**Which of the crystals that contain nitrogen has the wanted density**

The question here is which of 12 crystals that contain nitrogen has a density of 7.898 g/cm³, within 0.200 g/cm³. The density is calculated with PBEsol in the unnamed plane-wave code, one candidate at a time.

Before the search, we already know the mean atomic mass of each candidate, as listed below.

| candidate | structure | mean atomic mass (u) |
|---|---|---|
| Mn2NCl | Cm | 39.83 |
| Zr5HfN6 | C2/m | 59.89 |
| Sc3AlIn2N6 | P31m | 39.63 |
| Zr2VN3 | I4/mmm | 45.90 |
| Sc2AlN3 | P4/mmm | 26.49 |
| VMoN2 | P312 | 43.73 |
| Zr5C2N3 | R-3m | 52.22 |
| YSc2BN4 | I4/mmm | 30.71 |
| Mn4N | Pm-3m | 46.75 |
| Y2Al2InN5 | R3m | 41.66 |
| SiGeN2O | P2_1 | 28.95 |
| TaNb5CN5 | P3m1 | 60.63 |

For crystals that contain nitrogen, earlier results suggest that a higher mean atomic mass usually comes with a higher density, and the search follows this.

1. For the first candidate, Y2Al2InN5, the density comes out as 5.975 g/cm³.
2. The value lies below the target. The next candidate, Mn4N, has a higher mean atomic mass of 46.75 u and yields 7.756 g/cm³.

The search therefore ends with this crystal.